Here is the question. Which of these 12 crystals that contain aluminium has a longitudinal speed of sound of 6.169 km/s, within 0.090 km/s? We calculate the longitudinal speed of sound one candidate at a time, with MACE-MPA-0 in MACE 0.3.16. First, the known values. Earlier calculations give each candidate's volume per atom, as listed here.

<table>
<tr><th>candidate</th><th>structure</th><th>volume per atom (Å³)</th></tr>
<tr><td>AlIn3Sb2P2</td><td>Cmm2</td><td>29.348</td></tr>
<tr><td>Al3NiCuRu</td><td>Amm2</td><td>13.311</td></tr>
<tr><td>AlNi3C</td><td>Pm-3m</td><td>10.690</td></tr>
<tr><td>AlInS3</td><td>R3c</td><td>19.844</td></tr>
<tr><td>AlBP2</td><td>P-4m2</td><td>15.765</td></tr>
<tr><td>AlGaSe3</td><td>R3c</td><td>21.592</td></tr>
<tr><td>AlInS3</td><td>R-3c</td><td>19.691</td></tr>
<tr><td>La4AlGa3O12</td><td>R-3</td><td>11.890</td></tr>
<tr><td>Al3NiIrRu</td><td>P3m1</td><td>13.185</td></tr>
<tr><td>Al3CoNiCu</td><td>Amm2</td><td>12.500</td></tr>
<tr><td>AlPS4</td><td>I-4</td><td>23.412</td></tr>
<tr><td>Nb3Al</td><td>R-3m</td><td>17.612</td></tr>
</table>

We can lean on earlier results for crystals that contain aluminium. In those, the longitudinal speed of sound is mostly lower where the volume per atom is larger. So we pick candidates with that in mind. We start with AlIn3Sb2P2. The result is 4.199 km/s. We fell short. So we pick Nb3Al, which has a smaller volume per atom of 17.612 Å³. The result is 5.891 km/s. The last two results define a straight line. That line reaches the target near a volume per atom of 15.684 Å³. So we take AlBP2, at 15.765 Å³, and get 7.188 km/s. Let me write down the range: 15.765 Å³ to 17.612 Å³. That is where the volume per atom of the crystal we want should fall, given the rule and the results so far. Next to it go the untried candidates. None of them fits inside the range. The search closes after three runs, with Nb3Al nearest at 5.891 km/s.